Biaxial strain in the (0001) plane as a route to a target band gap in MgCdGeSnO6 (R3)

Which biaxial strain in the (0001) plane gives MgCdGeSnO6 (R3) a band gap of 1.942 eV, within 0.020 eV, is determined here by calculations with r2SCAN in GPAW. Runs could be performed at -3, -1.5, 0, +1.5 and +3 % and at no other settings.

To begin with, a run at 0 % gives 2.274 eV. A second run at -1.5 % is needed, because the value is too high and one run does not reveal which way to move. It gives 2.382 eV.

On a straight line through the two latest results, the target falls at about +4.6 %, and the run at +3 %, the nearest available setting, gives 1.948 eV. Since this is within the tolerance of the target value, the search was complete after three runs.